## Looking among crystals of space group Pmc2_1 for one with the wanted density

We want to find, among 10 crystals of space group Pmc2_1, one with a density of 7.928 g/cm³, give or take 0.200 g/cm³. I calculate the density with r2SCAN+rVV10 in the unnamed plane-wave code for one candidate after the other. We already know the mean atomic mass of all the candidates. They are listed here:

| candidate | mean atomic mass (u) |
|---|---|
| Pb2SO | 115.61 |
| GeSnSe2 | 87.32 |
| PdPtSi2 | 89.42 |
| CoNiGe2 | 65.72 |
| Ge2SeS | 64.07 |
| MgZnO2 | 30.42 |
| Pt2MoSi3 | 95.06 |
| NiPdGe2 | 77.59 |
| Sn2SeS | 87.11 |
| ZnSnSeS | 73.78 |

For crystals of space group Pmc2_1, earlier results suggest that the mean atomic mass and the density mostly rise together: a higher mean atomic mass tends to mean a higher density. I chose the candidates with this in mind.

1. The first candidate was ZnSnSeS, with a density of 4.542 g/cm³.
2. The value is too low, so the next choice was Pb2SO, whose mean atomic mass is higher at 115.61 u. It came out at 8.002 g/cm³.

Since that is close enough to 7.928 g/cm³, this crystal is the one the search was meant to find, and the search ends after two runs.